## Exercise: a search through crystals of space group I-42d for a chosen band gap

The task is to find, among 13 crystals of space group I-42d, a crystal whose band gap is 8.622 eV within 0.100 eV. We use r2SCAN in the unnamed code and calculate one candidate after the other. From earlier calculations we already know the volume per atom of every candidate. Here they are:

\begin{tabular}{lr}
\hline
candidate & volume per atom (Å³) \\
\hline
MgCdO2 & 13.838 \\
GaCuTe2 & 27.327 \\
ZnBeTe2 & 25.421 \\
InAuS2 & 24.164 \\
CdSiAs2 & 23.946 \\
MgGeBi2 & 34.397 \\
Al2GeSe & 23.702 \\
YCuTe2 & 33.162 \\
GaAuTe2 & 30.070 \\
CO2 & 7.559 \\
CuBS2 & 14.058 \\
CdSnP2 & 25.522 \\
CaLa2S4 & 23.576 \\
\hline
\end{tabular}

We pick candidates with one trend in mind. In earlier results for crystals of space group I-42d, a larger volume per atom mostly came with a smaller band gap.

For MgCdO2, our first candidate, the calculation gives 1.673 eV. Since we are below the target, we move to a smaller volume per atom and try CO2, with a volume per atom of 7.559 Å³. This gives 8.595 eV. The result is within the tolerance, and this crystal is the one the search was after.